**Tuning the volume per atom of Zr3Fe4Sb2 (P-62m) by strain along [11-20] under uniaxial stress**

The question addressed is which strain along [11-20] under uniaxial stress brings the volume per atom of Zr3Fe4Sb2 (P-62m) to 16.44 Å³, within 0.01 Å³. Answers are obtained from PBEsol calculations carried out in VASP. Calculations are available only at the following settings: 0, +1.5, +3 and +4.5 %.

Starting at 0 %, one obtains 16.35 Å³. The result up to this point is too low. Given that stretching a crystal usually gives it more volume, the setting +1.5 % is examined next. It gives 16.44 Å³. This value satisfies the tolerance, and the search therefore ends.